The question was which of 14 films with (110) faces had a surface energy of 0.46 J/m², within 0.07 J/m². I calculated the surface energy for one candidate at a time with PBE in SIESTA. I started from the mean nearest-neighbour distance values that earlier calculations had produced for the candidates:

\begin{tabular}{lrrr}
\hline
candidate & crystal structure & film & mean nearest-neighbour distance (Å) \\
\hline
Ni2AuSn(110) & Heusler & 8.8 Å & 2.65 \\
ZrO2(110) & I4\_1/amd & 5.6 Å & 1.98 \\
TiC(110) & zinc blende & 5.0 Å & 1.99 \\
SrCaPBr(110) & P4/mmm & 12.3 Å & 2.96 \\
MgAu(110) & CsCl type & 4.6 Å & 2.84 \\
Li2AlAg(110) & F-43m & 4.4 Å & 2.65 \\
In2Ni3Bi2(110) & C2/m & 7.9 Å & 2.60 \\
CdTe(110) & rock salt & 10.7 Å & 2.98 \\
GaSb(110) & zinc blende & 17.6 Å & 2.70 \\
In2Si2O7(110) & C2/m & 10.5 Å & 1.75 \\
Nb2O5(110) & C2/m & 11.0 Å & 1.86 \\
InTe(110) & rock salt & 11.1 Å & 3.10 \\
InN(110) & zinc blende & 3.5 Å & 2.10 \\
NiCu(110) & P4/mmm & 14.0 Å & 2.48 \\
\hline
\end{tabular}

Earlier results for films with (110) faces showed that those with a larger mean nearest-neighbour distance mostly had a lower surface energy, so I used that to guide the choice.

1. I started with Ni2AuSn(110), which gave 1.19 J/m².
2. That was too high, so I took a crystal with a larger mean nearest-neighbour distance next: InTe(110), with a mean nearest-neighbour distance of 3.10 Å. It gave 0.33 J/m².
3. The last two points, on a straight line, pointed to a mean nearest-neighbour distance of about 3.03 Å. Among the remaining crystals, CdTe(110) with 2.98 Å was closest. It gave 0.40 J/m².

With this crystal inside the tolerance, the search was complete after three runs.